### Finding the pressure at which CsBr (CsCl type) reaches a target longitudinal speed of sound

For CsBr (CsCl type), we look for the pressure that gives a longitudinal speed of sound of 2.9 km/s within 0.1 km/s. Each run is a calculation with PET-OMAD-S in UPET 0.3.1. The setup permits calculations at 0, 2, 4 and 8 GPa, and no other values can be chosen.

A first calculation is made at 0 GPa. The result is 2.4 km/s. An extreme setting was tried first. Its result falls short of the target, which leaves settings on one side only. Next: 4 GPa, with 3.2 km/s. The last two runs suggest, by a linear estimate, a setting of about 2.5 GPa. The closest one available is 2 GPa, and it yields 2.9 km/s. This agrees with the target of 2.9 km/s within the tolerance, which concludes the search after three runs.

The following table records each of the preceding runs, arranged in the order in which they were made.

```
pressure (GPa)  longitudinal speed of sound (km/s)
0                                              2.4
4                                              3.2
2                                              2.9
```